At what biaxial strain in the (001) plane does the mean nearest-neighbour distance of TiNi (P4/nmm) reach 2.4890 Å, within 0.0010 Å? To be settled by PBEsol calculations in Quantum ESPRESSO. Only 0, +1, +2 and +3 % can be run, and nothing else is available.

Began at 0 % and got 2.4735 Å. The result is too low, and stretching a crystal usually moves its atoms apart. Moved to +2 % accordingly, which gives 2.4894 Å. That meets the target of 2.4890 Å within tolerance. No further runs needed.